### A wanted lattice parameter a for TiPdSi2 (P2_1/m), reached by changing the pressure

The lattice parameter a of TiPdSi2 (P2_1/m) should reach 4.8384 Å within 0.0030 Å. The pressure is varied to find the point. Method: PBEsol, program: GPAW. The available settings are 0, 3, 6 and 9 GPa. No others can be run.

The search starts at 0 GPa, which gives 4.8793 Å.

The value so far is too high. It is known that pressure usually shortens the lattice parameters. So the next setting is 6 GPa. It gives 4.8382 Å.

This lies within the tolerance. The search ends.